**Target formation energy among crystals that contain gallium**

This search goes through 16 crystals that contain gallium to find a formation energy of -2.45 eV/atom within 0.10 eV/atom. The calculations use PBEsol in VASP 6.6.1, one candidate at a time.

For all candidates, the mean atomic mass is known in advance, as listed below.

| candidate | structure | mean atomic mass (u) |
|---|---|---|
| Na3Ga2Tl3N6 | P-6 | 64.7 |
| ScGa2Mo | Pmm2 | 70.1 |
| MgAlGa3CdO8 | R3m | 35.8 |
| Ga3In2Sb5 | I-4m2 | 104.8 |
| Al3Ga3AsP5 | Cm | 43.3 |
| GaAlSb2 | Ima2 | 85.1 |
| Ga2CO | R3m | 41.9 |
| Ga3InSb4 | R3m | 101.4 |
| Al2Ga4SbAs3P2 | Cm | 61.8 |
| GaInSbN | P4/mmm | 80.1 |
| Gd2AlGaO6 | Cm | 50.7 |
| Al2Ga2GeO8 | C2/m | 30.3 |
| AlGaC | half-Heusler | 36.2 |
| Ga5As3P2 | Cm | 63.5 |
| LuGaB4 | Cmmm | 48.0 |
| GaSbO4 | C2/m | 42.6 |

Earlier results are available for crystals that contain gallium. They show that the formation energy mostly rises with the mean atomic mass, so a higher mean atomic mass points to a higher formation energy. This guides the selection.

The first candidate is Al2Ga4SbAs3P2, with a formation energy of -0.31 eV/atom. Too high a result calls for a lower mean atomic mass. The candidate Al2Ga2GeO8, at 30.3 u, gives -2.39 eV/atom. This crystal meets the target within the tolerance. The search is complete.